### Adjusting strain along [010] under uniaxial stress to reach a target mean nearest-neighbour distance in SnSe (Pnma)

For SnSe (Pnma), the strain along [010] under uniaxial stress is sought at which the mean nearest-neighbour distance equals 2.7759 Å to within 0.0005 Å. The calculations employ rev-vdW-DF2 and were run in VASP. The available settings are limited to 0, +0.75, +1.5 and +2.25 %, and calculations at intermediate values are not possible.

The initial run was made at 0 % and produced 2.7771 Å.

The first run used the setting at one end of the range, and its value came out too high. That leaves only the settings on one side, so +1.5 % is tried next. It gives 2.7716 Å.

Since the target falls between the values obtained at 0 % and +1.5 %, an intermediate setting, +0.75 %, was chosen next. The result was 2.7744 Å.

No setting was found. The settings 0 % and +0.75 % are neighbours, and their results enclose the target of 2.7759 Å, but each lies outside the tolerance. The result of 0 %, 2.7771 Å, is the closer one. By linear interpolation, the target corresponds to approximately +0.33 %.

A summary of every run described above follows, listed in the order in which the runs were completed.

<table>
<tr><th>strain (%)</th><th>mean nearest-neighbour distance (Å)</th></tr>
<tr><td>0</td><td>2.7771</td></tr>
<tr><td>1.5</td><td>2.7716</td></tr>
<tr><td>0.75</td><td>2.7744</td></tr>
</table>